**Crystals that contain tellurium: screening by effective electron mass**

Search among 12 crystals that contain tellurium for an effective electron mass of 0.098 mₑ, tolerance 0.007 mₑ. Each candidate run separately with r2SCAN in GPAW 26.7.0. Known from earlier runs: the minimum direct gap of each candidate. See the table.

```
candidate   structure  minimum direct gap (eV)
Pb7Te3Se3S         Cm                    0.762
Cd4Te3Se         P3m1                    0.814
ZnCdHgTe3        Imm2                    0.697
MgTe         wurtzite                    3.179
Ba2ZnTeO6       Fm-3m                    1.603
KInTe2         I4/mcm                    1.581
NaAlTe2         I-42d                    2.865
CsKMgTe2        P-4m2                    2.012
AlGaAg2Te4        I-4                    1.170
Zn3Cd3Te5S       P3m1                    0.918
AlAgTe2         I-42d                    1.685
Cd4Te2SeS       P-42m                    0.911
```

Earlier results on crystals that contain tellurium: minimum direct gap and effective electron mass mostly rise together. A larger minimum direct gap usually means a larger effective electron mass. This guides which candidate to try.

1. First candidate: MgTe. Effective electron mass: 0.194 mₑ.
2. Too high. Next comes CsKMgTe2, whose minimum direct gap is smaller at 2.012 eV. Its result is 0.272 mₑ.
3. Wrong direction with CsKMgTe2, despite its minimum direct gap. Keep searching. Over target, so smaller minimum direct gap next. Candidate ZnCdHgTe3, minimum direct gap 0.697 eV. Result: 0.061 mₑ.
4. Linear estimate: minimum direct gap near 0.928 eV. Nearest remaining candidate is Zn3Cd3Te5S, at 0.918 eV. Got 0.134 mₑ.
5. Linear estimate for minimum direct gap: 0.809 eV. Cd4Te3Se is closest among those left, with 0.814 eV. Value 0.097 mₑ.

This is the crystal we were looking for. The search ends.